We search 10 crystals of the CsCl type for a crystal whose lattice parameter a is 2.83 Å to within 0.05 Å. Each candidate is calculated separately with PBE+D4, using VASP.

For all candidates, the mean atomic mass is known in advance:

| candidate | mean atomic mass (u) |
|---|---|
| GaF | 44.36 |
| PbSe | 143.09 |
| AlFe | 41.41 |
| TaTe | 154.27 |
| PbTe | 167.40 |
| TlBr | 142.14 |
| BiS | 120.52 |
| AlNi | 42.84 |
| PbS | 119.63 |
| TlCl | 119.91 |

Among crystals of the CsCl type, a higher mean atomic mass has mostly gone with a larger lattice parameter a in earlier results. This guides which candidate to try next.

1. We start with GaF, which gives 3.12 Å.
2. This is too high, so we move to a crystal with a lower mean atomic mass: AlFe, with 41.41 u. It gives 2.85 Å.

The target is met by AlFe, at 2.85 Å.